### Screening sheets that contain tin by ionisation energy

Calculations in the unnamed code with PBEsol give the ionisation energy of one candidate at a time. The search covers 12 sheets that contain tin. The target is 8.442 eV, within 0.090 eV.

We start from earlier calculations. They give the following mean nearest-neighbour distance for the candidates.

| candidate | mean nearest-neighbour distance (Å) |
|---|---|
| SnS | 2.5571 |
| ZrSnS4 | 2.5467 |
| ZrTiSnS6 | 2.4574 |
| Sn3BiSb5Te12 | 3.0393 |
| SnS2 | 2.5698 |
| ZrHfSnSe6 | 2.6723 |
| ZrPtSnSe6 | 2.5598 |
| Si3Ge2SnP6 | 2.3104 |
| SnSb2Te4 | 3.0395 |
| SnO2 | 2.0996 |
| SnPbSe2 | 2.7224 |
| PtSnSe2S2 | 2.4625 |

The choice is guided by earlier results. In sheets that contain tin, a larger mean nearest-neighbour distance mostly comes with a lower ionisation energy.

First up: SnPbSe2, with an ionisation energy of 4.213 eV.

This falls short. A smaller mean nearest-neighbour distance should help, so SnO2 is tried. Its mean nearest-neighbour distance is 2.0996 Å, its result 8.396 eV.

Close enough. This is the crystal with a result near 8.442 eV, and no more candidates are needed.